This search asks which pressure gives ZrAg (P4/nmm) a c-axis product of resistivity and mean free path of 15.386 ×10⁻¹⁶ Ω m², within 0.070 ×10⁻¹⁶ Ω m². The calculations are done with r2SCAN in the unnamed plane-wave code. Runs can be done at 0, 3, 6, 9 and 12 GPa, but not at any setting in between or beyond.

The search begins at 3 GPa, with a result of 16.335 ×10⁻¹⁶ Ω m². We are above the target, and with only one run we cannot say which way to go. Trying 9 GPa gives 15.575 ×10⁻¹⁶ Ω m². The last step went the right way but not far enough, so the next run is at 12 GPa, further on. It gives 15.355 ×10⁻¹⁶ Ω m². That is close enough to the target of 15.386 ×10⁻¹⁶ Ω m², so the search ends after three runs.